# Which of the crystals that contain molybdenum has the wanted minimum direct gap?

Among 10 crystals that contain molybdenum, the one with a minimum direct gap of 3.260 eV is to be found, to within 0.100 eV. The candidates are calculated one at a time in FLEUR with PBE. A different method, PBEsol, had been used to relax the crystal structures before these calculations were made.

Before the search is started, the mean atomic mass is known for every candidate, as shown below.

```json
[
  {"candidate": "MoSn2 (P6_222)", "mean atomic mass (u)": 111.12},
  {"candidate": "Li2HfMoO6 (R3)", "mean atomic mass (u)": 38.43},
  {"candidate": "Ba2CaMoO6 (Fm-3m)", "mean atomic mass (u)": 50.67},
  {"candidate": "Sr2CaMoO6 (Fm-3m)", "mean atomic mass (u)": 40.73},
  {"candidate": "In6MoO12 (R-3)", "mean atomic mass (u)": 51.41},
  {"candidate": "HfFe2MoSb2 (R3m)", "mean atomic mass (u)": 104.94},
  {"candidate": "Ba2ZnMoO6 (Fm-3m)", "mean atomic mass (u)": 53.20},
  {"candidate": "Li2ZrMoO6 (R3)", "mean atomic mass (u)": 29.70},
  {"candidate": "CaMoPb2O6 (Fm-3m)", "mean atomic mass (u)": 64.64},
  {"candidate": "KAlMo2O8 (P-3m1)", "mean atomic mass (u)": 32.16}
]
```

The choice of candidates can be guided by earlier results for crystals that contain molybdenum. In those, the minimum direct gap was mostly smaller when the mean atomic mass was higher. The first candidate is Ba2CaMoO6, for which a minimum direct gap of 2.223 eV is obtained. A lower mean atomic mass should bring the value up, so Li2ZrMoO6 is chosen, with 29.70 u. Its result is 3.198 eV. With this crystal the target is reached, so no further candidates need to be calculated.